Calculations with PET-OMAD-S in UPET search 9 crystals of three elements for a volume per atom of 12.45 Å³, within 0.60 Å³, one candidate at a time.

The table below lists the mean atomic mass of each candidate, which is already known.

| candidate | structure | mean atomic mass (u) |
|---|---|---|
| Ga4As3P | Pc | 66.83 |
| WSiO4 | Cmmm | 45.99 |
| GeSn2Se3 | P-3m1 | 91.16 |
| GaBiH6 | Fm-3m | 35.59 |
| YTlSe2 | R-3m | 112.81 |
| AlTlO2 | Fd-3m | 65.84 |
| LaY3Se4 | Pm-3m | 90.19 |
| ZrIn3N4 | Pm-3m | 61.46 |
| ZrMoN2 | P4/mmm | 53.80 |

The choice follows a trend from earlier results for crystals of three elements: those with a higher mean atomic mass mostly have a larger volume per atom. A calculation for YTlSe2, the first candidate, yields 27.78 Å³. Since the value is too high, the search moves to ZrMoN2, whose mean atomic mass is lower at 53.80 u. Its result is 10.74 Å³. The linear estimate from the two latest results points to a mean atomic mass near 59.72 u. The closest remaining candidate is ZrIn3N4, at 61.46 u, which yields 12.60 Å³. This meets the target of 12.45 Å³, so this crystal is the one sought.